To find which of 17 crystals of three elements had an effective electron mass of 0.351 mₑ (tolerance 0.030 mₑ), I calculated the effective electron mass candidate by candidate using GPAW with LDA. Before these runs, the structures had already been relaxed with r2SCAN. The table below lists the minimum direct gap of each candidate, taken from earlier calculations.

\begin{tabular}{lr}
\hline
candidate & minimum direct gap (eV) \\
\hline
SrSnO3 (cubic perovskite) & 2.1 \\
Lu3GaO6 (R3) & 3.7 \\
GaBP2 (R3m) & 1.3 \\
Na3InF6 (Fm-3m) & 4.7 \\
SnSiO4 (I-4) & 3.4 \\
HgSO4 (F-43m) & 2.0 \\
LaTaO4 (Cmmm) & 2.7 \\
GeSeS (I2\_12\_12\_1) & 1.8 \\
Li3SbS3 (R-3) & 2.2 \\
YGaO3 (R3c) & 3.9 \\
ZnCd3Se4 (Pm) & 0.4 \\
ZnBeTe2 (Pmc2\_1) & 1.9 \\
SnSeS (Cc) & 1.3 \\
GaAl3N4 (Cm) & 3.6 \\
Al4Sb3As (Amm2) & 0.4 \\
Zn2CdS3 (Cmc2\_1) & 1.5 \\
LiTaN2 (R-3m) & 1.9 \\
\hline
\end{tabular}

Earlier results for crystals of three elements showed that those with a larger minimum direct gap mostly had a larger effective electron mass, so I used that to guide the choice.

The first candidate was Na3InF6, and its effective electron mass came out as 0.555 mₑ.

That was too high, so I took a crystal with a smaller minimum direct gap next: Lu3GaO6, with a minimum direct gap of 3.7 eV. It gave 0.355 mₑ.

With this crystal inside the tolerance, the search was complete after two runs.